The task is to find, among 10 crystals of space group R32, one with a formation energy of -2.54 eV/atom, within 0.10 eV/atom. Candidates are calculated one after another with LDA in GPAW. From earlier calculations we already know the volume per atom of every candidate, as the following table shows.

| candidate | volume per atom (Å³) |
|---|---|
| YInO3 | 13.141 |
| AlInO3 | 10.298 |
| LaYAl2O6 | 10.227 |
| Au5Pd | 16.428 |
| Nb3V3Sn2 | 16.080 |
| VW2N3 | 9.303 |
| Ni3Se2 | 14.074 |
| Au5Sn | 17.618 |
| Ni3S2 | 12.472 |
| Zr3Ti3Hg2 | 18.361 |

Among crystals of space group R32, a larger volume per atom has mostly gone with a higher formation energy in earlier results. This guides which candidate to try next. The first candidate is Au5Pd, and its formation energy comes out as -0.03 eV/atom. Because the last result is too high, the next choice is AlInO3, a crystal with a smaller volume per atom (10.298 Å³). It gives -2.56 eV/atom. With this result inside the tolerance, the search stops here, after two runs.